## Finding the pressure that gives SrSnO3 (I4/mcm) a chosen lattice parameter c

The task: find the pressure at which the lattice parameter c of SrSnO3 (I4/mcm) comes to 8.2242 Å, within 0.0040 Å. The runs use PBEsol in GPAW 26.7.0. Each run must use one of the listed settings. These are 0, 1.5, 3 and 6 GPa.

At 0 GPa, the first run gives 8.2335 Å. Our value is too high. Because pressure usually shortens the lattice parameters, the search moves toward 3 GPa. That run gives 8.1933 Å. Results at 0 GPa and 3 GPa bracket the target. We try 1.5 GPa, which lies between them, and get 8.2129 Å. At this point the search stops. Neither 0 GPa nor 1.5 GPa is within the tolerance, although 8.2242 Å lies between their results. The two are neighbours. Closest is 0 GPa, with 8.2335 Å. Interpolating linearly gives about 0.7 GPa for the target.